### Share of As replaced by Sb required for a given longitudinal speed of sound of Al3As2P (Cm)

Question: at which share of As replaced by Sb does the longitudinal speed of sound of Al3As2P (Cm) reach 5.80 km/s, within 0.04 km/s? Calculations with PET-OMAD-S in UPET are used to answer it. Runs are possible only at the following settings: 0, 25, 50 and 75 %.

A first calculation at 50 % gives 5.53 km/s. Below target. To find the direction, the next run is made at 75 %, which gives 5.33 km/s.

Fitting a straight line to the last two results puts the target near 16 %. The run is made at 25 %, the nearest available setting, and gives 5.80 km/s. That lies within the tolerance, so no further run is needed. Total: three runs.